## Picking a crystal by its transverse speed of sound from crystals of three elements

Which of 9 crystals of three elements has a transverse speed of sound of 1.6 km/s, within 0.1 km/s? The transverse speed of sound is calculated with CHGNet 0.3.0 in the chgnet package, one candidate at a time.

Previous calculations provide the volume per atom for each candidate, shown in the table.

| candidate | volume per atom (Å³) |
|---|---|
| Cs2SnF6 (P-3m1) | 21.1 |
| AlFeO3 (R3c) | 9.6 |
| Mg2Cd3S5 (I-4m2) | 25.0 |
| HfSO (P2_13) | 15.4 |
| Bi2TeO2 (I4/mmm) | 21.0 |
| MoTe2O9 (Cmmm) | 15.2 |
| TaW2O8 (Cmmm) | 12.2 |
| Hf2CN (P4/mmm) | 12.1 |
| SnPbO3 (cubic perovskite) | 14.1 |

Among crystals of three elements, a larger volume per atom has mostly gone with a lower transverse speed of sound in earlier results, and the search uses this.

Starting with Hf2CN, the transverse speed of sound comes out at 2.4 km/s. The value exceeds the target, so the next candidate has a larger volume per atom. HfSO, at 15.4 Å³, gives 1.6 km/s. It meets the target 1.6 km/s, and the search ends with this crystal.